A screen of crystals of space group Imm2 that contain tellurium for a chosen band gap

Using VASP with r2SCAN, we calculate the band gap of 9 crystals of space group Imm2 that contain tellurium one at a time, until one reaches 1.93 eV within 0.08 eV.

For guidance, the known mean atomic mass of every candidate is listed here.

```
candidate	mean atomic mass (u)
MgZn2Te3	89.64
Zr8TeSe3N8	60.32
SbAsTe2Se	106.17
Mg3Te2Se	67.85
Hg2PbTe2Se	157.09
BiSb3Te4Se2	124.26
Mg2Zn2CdTe5	92.98
CdHg4Te5	155.28
ZnCd2Te2Se	104.06
```

Earlier results for crystals of space group Imm2 that contain tellurium show that those with a higher mean atomic mass mostly have a smaller band gap. This guides the choice of candidates.

For Mg3Te2Se, the first candidate, the result is 2.77 eV. Too high. Moving to a higher mean atomic mass, we try Mg2Zn2CdTe5 (92.98 u) and get 1.93 eV. This crystal is the one sought, so the search ends after two runs.